Among 12 films with (010) faces, we look for one with a surface energy of 1.061 J/m², to within 0.040 J/m². Each candidate is calculated in turn with PET-OMat-S+D3(BJ), using UPET 0.3.1. The following table lists the mean nearest-neighbour distance for each candidate, taken from earlier calculations.

```
candidate        crystal structure    film  mean nearest-neighbour distance (Å)
Mg4TeSe3(010)                   Cm  10.8 Å                                2.560
AlGaInP3(010)                   Cm   8.0 Å                                2.375
MgSiN2(010)                 Pna2_1   9.7 Å                                1.793
Li2ScBiS4(010)                C2/m   3.8 Å                                2.401
Al3InSb2P2(010)                 Cm  10.6 Å                                2.446
Cd4TeSeS2(010)                  Cm   8.6 Å                                2.559
CeRhAs(010)                   Pnma   4.3 Å                                2.486
Y2Si2O7(010)                P2_1/c   5.4 Å                                1.738
GeSnO4(010)                   Cmmm  10.0 Å                                1.947
GaIn4AsP4(010)                  Cm   4.1 Å                                2.452
Al2InSb2As(010)                 Cm   4.4 Å                                2.538
MgZnO2(010)                 Pmc2_1  11.2 Å                                1.941
```

In earlier results for films with (010) faces, the mean nearest-neighbour distance and the surface energy mostly move in opposite directions: a larger mean nearest-neighbour distance tends to come with a lower surface energy. This informs which candidate we take.

1. The first candidate is Mg4TeSe3(010), and its surface energy comes out as 0.534 J/m².
2. The result falls short of the target. Next comes Li2ScBiS4(010), with a smaller mean nearest-neighbour distance of 2.401 Å, and it gives 0.660 J/m².
3. A straight line through the last two results puts the target at a mean nearest-neighbour distance of about 1.895 Å. Of the remaining candidates, MgZnO2(010) comes nearest (1.941 Å), and it gives 1.541 J/m².
4. Since the value is too high, we pick a candidate with a larger mean nearest-neighbour distance. That is AlGaInP3(010), at 2.375 Å, which yields 0.971 J/m².
5. Since the value is too low, we pick a candidate with a smaller mean nearest-neighbour distance. That is GeSnO4(010), at 1.947 Å, which yields 1.362 J/m².

Let us take stock. The results so far, read together with the guiding rule, place the wanted mean nearest-neighbour distance between 1.947 Å and 2.375 Å, with 1.061 J/m² as the aim. No candidate we have not yet tried falls inside that window, so the search stops here. The nearest we came was 0.971 J/m², for AlGaInP3(010).